Searching crystals that contain oxygen for a target effective electron mass

Calculations with PBE+D3(BJ) in VASP, made for one candidate at a time, are to find which of 10 crystals that contain oxygen has an effective electron mass of 0.531 mₑ, within 0.010 mₑ. The crystal structures had been relaxed beforehand with PBEsol. The minimum direct gap of every candidate is known from previous calculations and is collected in the following table.

```
candidate	structure	minimum direct gap (eV)
LiCd5O3F5	R3m	0.90
InGaZnO4	R3m	1.27
KLaSn2O6	P4/mmm	2.05
Si2GeO6	C222	4.69
MgZnO2	Cm	1.97
CdSn5O6	Cm	0.93
Ca5CdO6	Cm	2.51
BiSbO4	P2_1/c	1.59
SiO2	C2	5.73
SnSiO4	C222_1	3.06
```

Previous results for crystals that contain oxygen show minimum direct gap and effective electron mass rising mostly together, those with a larger minimum direct gap having a larger effective electron mass. This guides the selection. The calculation for the first candidate, Ca5CdO6, yields 0.428 mₑ. The value falls short of the target, so the search moves to a larger minimum direct gap, taking SnSiO4 (3.06 eV). Its result is 0.533 mₑ. It is thus the crystal that was looked for.